Which of 10 crystals that contain antimony has an estimated Vickers hardness of 2.77 GPa, within 0.10 GPa? The estimated Vickers hardness is calculated with PET-OMat-S in UPET, one candidate at a time.

For each candidate, the bulk modulus is known from earlier calculations. The table shows these values.

| candidate | bulk modulus (GPa) |
|---|---|
| Ga3SbAs2 (Imm2) | 53 |
| Ga2SbAs (Pmn2_1) | 51 |
| In4SbAs2P (Amm2) | 46 |
| GaIn4Sb3P2 (R3m) | 43 |
| Ga6SbAs5 (Cm) | 54 |
| InBSbP (R3m) | 68 |
| Al6SbP5 (P3m1) | 73 |
| In6Sb5As (P-4m2) | 40 |
| In8SbAs2P5 (R3m) | 51 |
| In4SbAsP2 (P-42m) | 48 |

Among crystals that contain antimony, those with a higher bulk modulus mostly have a higher estimated Vickers hardness. We use this trend to choose the next candidate. Ga2SbAs is calculated first and gives 4.98 GPa. The result is above the target, so we pick a crystal with a lower bulk modulus. This is In6Sb5As, with 40 GPa. It yields 2.74 GPa. The result matches the target within the tolerance. The search ends with this crystal after two runs.